We looked for the pressure that brings the lattice parameter a of Sn2AsI (R-3m) to 4.216 Å, with a tolerance of 0.009 Å, using vdW-DF-cx in VASP. The calculations could be done at 0, 1.5, 3 and 6 GPa only.

The run at 0 GPa comes out at 4.289 Å. Our current value is too high. From physics we expect that pressure usually shortens the lattice parameters. Following that, we chose 1.5 GPa, and it gave 4.241 Å.

The direction was right but the step too short. At 3 GPa, further along, the result is 4.197 Å. We could not find a setting that hits 4.216 Å within the tolerance. It sits between the results of the neighbouring settings 1.5 GPa and 3 GPa. Of these, 3 GPa comes closest with 4.197 Å. Drawing a straight line between them suggests the target would be reached at about 2.4 GPa.